Calculations with WC in SIESTA 5.4.2 were used to find the biaxial strain in the (0001) plane at which ZnO (wurtzite) has a minimum direct gap of 0.872 eV, within 0.005 eV. Only -3, -1.5, 0, +1.5 and +3 % are available as settings for these runs.

A value of 0.904 eV was obtained from the first run, at 0 %.

Too high a value was obtained, and one run does not show which way to go. A second run at +3 % gave 0.935 eV.

The last two runs, joined by a straight line, reach the target at about -3.1 %. The run at -3 %, the nearest available setting, gave 0.839 eV.

A linear estimate from the last two runs puts the target at about -0.9 %, so the nearest setting available, -1.5 %, was used next. It gave 0.872 eV.

This agrees with the target of 0.872 eV within the tolerance. In total, four runs were made.